We want to find the share of F replaced by H at which the transverse speed of sound of NaF (rock salt) reaches 3.807 km/s, within 0.020 km/s. We answer this with calculations using PET-MAD-S 1.6 in UPET. The runs are limited to 0, 25, 50, 75 and 100 %.

We start at 50 %. The result is 3.608 km/s. This is too low. One run does not show which way to go. So we make a second run at 100 %. It gives 3.804 km/s. This is within the tolerance, and the search is finished.